This section identifies a crystal among 10 crystals of four elements whose formation energy equals −0.746 eV/atom within 0.100 eV/atom. Each candidate is calculated in turn with r2SCAN in VASP.

The table below gives the volume per atom of every candidate from earlier calculations.

| candidate | structure | volume per atom (Å³) |
|---|---|---|
| Be2GeSnP4 | I-4 | 18.7 |
| LaFe2BiO6 | R-3 | 15.0 |
| ZrGe2SnO6 | Fm-3m | 13.4 |
| Li2BiSbS4 | P4/mmm | 20.7 |
| Zn2Pb2Se3S | Pm | 26.6 |
| La2ScAl3O9 | P-3m1 | 10.4 |
| SrSnB2O6 | R-3 | 12.0 |
| Zr2VWO8 | Cmmm | 12.1 |
| TiNbV2Si4 | Pmm2 | 14.2 |
| K2AuSbCl6 | Fm-3m | 29.6 |

Earlier results for crystals of four elements show that those with a larger volume per atom mostly have a higher formation energy, and this guides the choice of candidates.

The first candidate is Zr2VWO8, whose formation energy comes out at −3.032 eV/atom.

The value falls short of the target. We therefore choose Zn2Pb2Se3S, whose volume per atom is larger at 26.6 Å³, and obtain −0.684 eV/atom.

The crystal thus meets the target of −0.746 eV/atom, and no further candidate is needed.